At which strain along [0001] under uniaxial stress does the minimum direct gap of SiO2 (P6_222) reach 5.766 eV, within 0.005 eV? Calculations with PBE in the unnamed plane-wave code answer this. Runs can only be done at -2.25, -1.5, -0.75 and 0 %. Nothing in between is available.

At 0 %, the first calculation yields 5.730 eV. Run 1 was at an end of the available range. The value was too low. The search continues on the one remaining side. Setting -1.5 % gives 5.800 eV. From a linear estimate through the last two points, the target lies near -0.77 %. The closest available setting, -0.75 %, yields 5.766 eV. The target of 5.766 eV is met within the tolerance, and the search finishes after three runs.